At which share of Ge replaced by Si does ZnGeN2 (P2_1/c) have a density of 5.257 g/cm³, within 0.060 g/cm³? The calculations below, done with PET-MAD-S 1.6 in UPET, answer this. We can only run the calculations at 0, 25, 50, 75 and 100 %.

I started at 100 %, which gives 4.662 g/cm³. With the first run at the limit of the range giving a value that was too low, every remaining setting lies on one side of it. Next in line was 50 %, which gave 5.251 g/cm³. The result is within the tolerance. The search is finished after two runs.